# Minimum direct gap across crystals of space group Imma: finding a crystal with a set value

The task is to find, among 13 crystals of space group Imma, a crystal whose minimum direct gap is 1.606 eV within 0.100 eV. Each candidate is computed in turn with LDA in GPAW 26.7.0. Before these calculations, all structures were relaxed with a different method, PBEsol.

We start from the mean atomic mass, which is known for all candidates:

| candidate | mean atomic mass (u) |
|---|---|
| InGaZnO4 | 45 |
| HfSnS4 | 71 |
| CdTiO3 | 42 |
| ZnCoSiO4 | 31 |
| MgZnSnO4 | 39 |
| SnO2 | 50 |
| MgGa2O4 | 33 |
| SrZrO3 | 45 |
| ZnAlGaO4 | 32 |
| MgIn2O4 | 45 |
| MgAl2O4 | 20 |
| MgAlGaO4 | 26 |
| MgGaInO4 | 39 |

Among crystals of space group Imma, earlier results show that the minimum direct gap is mostly smaller where the mean atomic mass is higher. This rule guides the search. A first calculation on MgGa2O4 returns 2.625 eV. To bring the value down, InGaZnO4 is calculated (mean atomic mass 45 u, higher): 1.580 eV. With this crystal the search ends after two runs.